This search asks which of 10 crystals that contain silicon has a Debye temperature of 385.13 K, within 30.00 K. We calculate the Debye temperature with r2SCAN in VASP 6.6.1, one candidate at a time. Earlier calculations supply these values of the volume per atom for the candidates:

| candidate | volume per atom (Å³) |
|---|---|
| SiGe (rock salt) | 17.603 |
| Mg2SiSnAs4 (I-4) | 25.449 |
| HfWSi (P3m1) | 17.753 |
| Si5Sn3 (P-43m) | 25.211 |
| Si3C (P-4m2) | 14.686 |
| SiPb3 (P-4m2) | 35.851 |
| SiGe2Sn (P-4m2) | 24.829 |
| CaSi2 (P4_132) | 21.430 |
| Si2GeSnO8 (Immm) | 9.234 |
| PtSi (wurtzite) | 19.286 |

Earlier results for crystals that contain silicon show that those with a larger volume per atom mostly have a lower Debye temperature. This guides the choice among the candidates. For SiGe2Sn, the first candidate, the calculation yields 350.16 K. That is too low, so the next candidate has a smaller volume per atom: CaSi2, at 21.430 Å³. It gives 378.90 K. This is the crystal the search looks for, so the search stops.